## Volume per atom of Cd4TeSe3 (Cm) as a function of biaxial strain in the (100) plane

For Cd4TeSe3 (Cm), the biaxial strain in the (100) plane is sought that gives a volume per atom of 30.84 Å³ to within 0.06 Å³. Each setting is evaluated with r2SCAN in VASP 6.6.1. Runs can be carried out at -1.2, 0, +1.2 and +2.4 %, and at no other settings.

A first calculation is made at 0 % and gives 30.44 Å³. Given that stretching a crystal usually gives it more volume, and that the present value is too low, the setting +1.2 % follows. Its result is 30.85 Å³. The result is close enough to the target value of 30.84 Å³, so the search ends after two runs.